# Finding the biaxial strain in the (0001) plane at which Pb6SeS5 (P-3m1) reaches a target band gap

To find the biaxial strain in the (0001) plane at which the band gap of Pb6SeS5 (P-3m1) is 0.485 eV, within 0.020 eV, I ran a series of calculations with r2SCAN in VASP. The geometries come from an earlier relaxation with PBE, not from these calculations. Runs are possible only at 0, +1.5, +3 and +4.5 %, so that is the set of settings to choose from.

I started at 0 % and got 0.744 eV.

Because the run at the end of the range already gave too high a value, the remaining candidates all lay on one side of it. Of those, +3 % was next, and it gave 0.486 eV. Since this lies within the tolerance, the search was complete after two runs.